We're looking among 15 films with (110) faces that contain ruthenium for one with a surface energy of 2.6 J/m², to within 0.1 J/m². We work through them one by one, using PET-OMAD-S in UPET 0.3.1.

Earlier calculations give us the mean nearest-neighbour distance for each candidate, listed here:

| candidate | crystal structure | film | mean nearest-neighbour distance (Å) |
|---|---|---|---|
| ZnRu2Si(110) | P4/mmm | 8.2 Å | 2.478 |
| MgZrGaRu(110) | F-43m | 6.8 Å | 2.705 |
| IrRuSi2(110) | P4/mmm | 14.8 Å | 2.464 |
| AgIrRu2(110) | Pmmm | 4.5 Å | 2.529 |
| LiGa2Ru(110) | Heusler | 4.3 Å | 2.518 |
| Al2CuRu(110) | Cmme | 4.3 Å | 2.477 |
| NbAlRu2(110) | Heusler | 8.7 Å | 2.591 |
| RuSi(110) | CsCl type | 8.2 Å | 2.464 |
| Al4RuOs(110) | C2/m | 8.8 Å | 2.540 |
| ScHfRu2(110) | P4/mmm | 6.8 Å | 2.700 |
| AlGaRu2(110) | P4/mmm | 6.3 Å | 2.543 |
| TiAlRu2(110) | P4/mmm | 6.4 Å | 2.563 |
| ScRu(110) | CsCl type | 9.0 Å | 2.689 |
| HfRu(110) | CsCl type | 13.6 Å | 2.725 |
| RuGe(110) | CsCl type | 12.7 Å | 2.539 |

Looking at earlier results for films with (110) faces that contain ruthenium, we see that a larger mean nearest-neighbour distance usually comes with a higher surface energy. That tells us where to look. Starting with Al4RuOs(110), the result is 2.4 J/m². This is too low. A crystal with a larger mean nearest-neighbour distance is next. This is TiAlRu2(110), with a mean nearest-neighbour distance of 2.563 Å. It gives 2.6 J/m². That matches the target of 2.6 J/m² within the tolerance, so this crystal is the one we wanted.